Which of 11 crystals with the half-Heusler structure has a maximum zone-centre phonon frequency without LO shift of 202 cm⁻¹, to within 3 cm⁻¹? To answer this, the maximum zone-centre phonon frequency without LO shift is calculated for one candidate at a time, with PBE in CP2K.

The following table shows the volume per atom of the candidates, as found in earlier calculations.

| candidate | volume per atom (Å³) |
|---|---|
| TiPtGe | 17.982 |
| MnPtAs | 18.252 |
| HfNiPb | 20.305 |
| HfNiSi | 16.106 |
| NbPtSi | 18.160 |
| AlCuIr | 15.457 |
| ZrCoBi | 20.386 |
| LiAgO | 13.313 |
| HfNiGe | 16.777 |
| HfPtGe | 19.616 |
| AlGaCu | 16.295 |

The choice is guided by earlier results for crystals with the half-Heusler structure, in which those with a larger volume per atom mostly have a lower maximum zone-centre phonon frequency without LO shift.

First, TiPtGe is calculated, giving 237 cm⁻¹. That is too high, so the next candidate is a crystal with a larger volume per atom: HfNiPb, whose volume per atom is 20.305 Å³. It gives 204 cm⁻¹. The result for HfNiPb is 204 cm⁻¹, which meets the target of 202 cm⁻¹. This took two runs.